Finding the pressure that gives LaInPd2 (P6_3/mmc) the wanted density

We searched for the pressure that brings the density of LaInPd2 (P6_3/mmc) to 9.7 g/cm³ within 0.1 g/cm³, calculating each setting with PBEsol in VASP. Calculations are available only at 0, 2, 4 and 8 GPa, so the answer is limited to these settings.

At 4 GPa, the starting point, the result is 9.4 g/cm³.

Given that pressure raises the density, a value that is too low points toward 8 GPa, and the run there gave 9.7 g/cm³.

That is close enough to the target, 9.7 g/cm³, and the search stops here after two runs.